Find the shear strain between [11-20] and [1-100] for which the mean nearest-neighbour distance of GaAs (wurtzite) equals 2.4836 Å, within 0.0010 Å. The calculations use GFN1-xTB and run in tblite. Calculations are available only at 0, +2.25, +4.5 and +6.75 %.

At 0 %, the first calculation gives 2.4979 Å. Since the first run sits at the end of the range and gives a value that is too high, only one direction is open. We try +2.25 %. This gives 2.4899 Å.

Draw a straight line through the last two results. It meets the target near +4.0 %. We run at +4.5 %, the closest setting. The result is 2.4829 Å. The result lies within the tolerance. We are done after three runs.